I looked for the pressure that gives CdTiO3 (R-3) a volume per atom of 11.335 Å³, allowing 0.030 Å³ either way. The calculations use PET-OMAD-S in UPET. The available runs cover 0, 2, 4, 6 and 8 GPa and nothing in between.

The run at 0 GPa comes out at 11.727 Å³. With the value too high, I used what is known from physics: pressure lowers the volume per atom. That pointed me to 4 GPa, and the run gave 11.447 Å³. Drawing a straight line through the last two results puts the target at about 5.6 GPa. At 6 GPa, the nearest setting I can use, the result is 11.317 Å³. That is within the tolerance, so I ended the search here after three runs.

Below is the full set of runs mentioned above, from first to last.

```
pressure (GPa)	volume per atom (Å³)
0	11.727
4	11.447
6	11.317
```